We want to find, among 9 sheets that contain bismuth, a crystal with an ionisation energy of 4.987 eV, allowing 0.070 eV either way. The ionisation energy is calculated for one candidate after another with HSE03 in VASP. Before these calculations, the crystal structures had been relaxed with a different method, PBE+D3(BJ).

Earlier calculations give the band gap for every candidate, as shown in the following table.

```
candidate                     form  band gap (eV)
BiSb7Te12             single layer           0.98
Bi3SbTe6              single layer           1.21
Bi2Se3                    3 layers           0.68
MnBi2Te4   turned 180°, Te over Te           1.15
MnBiSbTe4                 2 layers           0.64
Bi2S3                 single layer           1.59
BiSbTe3                   2 layers           0.62
BiBr3                 single layer           3.57
Bi2Te3                single layer           1.38
```

When we look at earlier results for sheets that contain bismuth, a larger band gap tends to go with a higher ionisation energy. That gives us a sensible way to choose. To begin, we take MnBi2Te4, which gives 5.067 eV. Too high. The next candidate should have a smaller band gap, so we take BiSb7Te12, at 0.98 eV, and get 5.086 eV. Against our expectation, BiSb7Te12 gives a result further from the target. Clearly more than the band gap matters here, and we carry on. To bring the value down toward the target, we try Bi2Se3, with a smaller band gap of 0.68 eV. The result is 5.772 eV. For Bi2Se3 the value went the wrong way, which the rule of thumb did not predict. This shows the band gap is only part of the story, and the search continues. We are above the target, so we go to BiSbTe3, whose band gap of 0.62 eV is smaller. This gives 4.968 eV. We are now close enough to the target of 4.987 eV, and this crystal is the one we wanted.